Search among crystals of space group R-3m that contain nitrogen for a given effective electron mass

Among 12 crystals of space group R-3m that contain nitrogen, one with an effective electron mass of 0.487 mₑ, within 0.007 mₑ, is sought. The effective electron mass is obtained with PBE in SIESTA, one candidate per run. The calculations use geometries relaxed earlier with PBEsol. For each candidate, the minimum direct gap from earlier calculations is given below.

```
candidate	minimum direct gap (eV)
YScGa2N4	1.071
Sc2AlInN4	2.115
ScAl2InN4	2.389
Sc4InN5	1.403
SiGe5N8	2.179
Sc2Al2InN5	1.726
Y4InN5	1.166
Y2Al3N5	1.544
Y2AlIn2N5	1.650
ScAl2GaN4	2.219
Al4InN5	3.371
Y2In3N5	1.354
```

Earlier results for crystals of space group R-3m that contain nitrogen show that those with a larger minimum direct gap mostly have a larger effective electron mass. This guides the choice of the next candidate. The first calculation, for Y2AlIn2N5, yields an effective electron mass of 0.381 mₑ. To bring the value up, ScAl2InN4 is calculated next, with a larger minimum direct gap of 2.389 eV. It yields 0.481 mₑ. The result matches the target of 0.487 mₑ within the tolerance, so this crystal is the one sought.